Which of 8 sheets that contain bismuth has an electron affinity of 4.75 eV, to within 0.01 eV? Calculations with LDA in CP2K, one candidate at a time, answer this. The crystal structures were relaxed beforehand with r2SCAN+D3(BJ). We already have the band gaps of all the candidates from earlier work:

```
candidate             form  band gap (eV)
Bi3SbTe6          2 layers           0.57
Bi2Te3            3 layers           0.52
In2Bi2Sb2Te9  single layer           0.38
Bi5SbTe9          2 layers           0.58
AgBiP2Se6         2 layers           1.21
BiSb5Te9      single layer           0.67
Bi2Sb2Te5Se   single layer           0.67
GeBiTe3       single layer           1.00
```

Among sheets that contain bismuth, a larger band gap has mostly gone with a smaller electron affinity in earlier results. We use this to choose the next candidate.

1. We start with AgBiP2Se6, which gives 4.30 eV.
2. Too low, then, so we look for a smaller band gap and pick Bi3SbTe6 (0.57 eV). The result is 4.71 eV.
3. From a straight line through the last two results, the band gap we want is about 0.51 eV. The nearest remaining candidate is Bi2Te3 (0.52 eV), giving 4.75 eV.

This is the crystal in question, found after three runs.